We sought the biaxial strain in the (111) plane at which AlN (zinc blende) had a minimum direct gap of 5.96 eV, within 0.04 eV, and answered the question with HSE06 in PySCF 2.15.1. Before these calculations, the structures had been relaxed with a different method, PBEsol. No settings other than -2, -1, 0, +1 and +2 % could be used for the runs.

The search began at +2 %, where the value came out at 5.24 eV. A value that was too low came from the first run, which had used the outermost setting. This left settings on a single side, and the run with +1 % that came next gave 5.48 eV.

The last two runs, joined by a straight line, pointed to about −1.0 %. The next run was therefore made at −1 %, the nearest setting available, and gave 5.85 eV. A straight line through the last two runs reached the target at about −1.6 %. The nearest available setting was −2 %, which gave 5.95 eV. This met the target: at −2 %, the value was 5.95 eV, after four runs in all.